Let's find a crystal among 9 crystals of two elements whose minimum direct gap is 4.5 eV, within 0.2 eV. We run Elk with PBE on one candidate at a time. The geometry of each crystal comes from an earlier relaxation with rev-vdW-DF2.

To guide the choice we have the mean atomic mass for all candidates, as listed here.

| candidate | mean atomic mass (u) |
|---|---|
| WSe2 (P6_3/mmc) | 114 |
| WTe2 (P6_3/mmc) | 146 |
| MoSe2 (P6_3/mmc) | 85 |
| PtS2 (CdI2 type) | 86 |
| BN (Fmm2) | 12 |
| BN (zinc blende) | 12 |
| BN (rock salt) | 12 |
| BN (P6_3/mmc) | 12 |
| WS2 (P6_3/mmc) | 83 |

To choose the next candidate, we lean on earlier results for crystals of two elements, which show that those with a higher mean atomic mass mostly have a smaller minimum direct gap. We start with WSe2, and its minimum direct gap comes out as 1.5 eV. As the result falls short of the target, WS2, with a lower mean atomic mass of 83 u, is calculated next and gives 1.8 eV. This is below the target. The next crystal is BN (Fmm2), whose mean atomic mass of 12 u is lower. It gives 4.5 eV. That matches the target of 4.5 eV, and we can stop after three runs.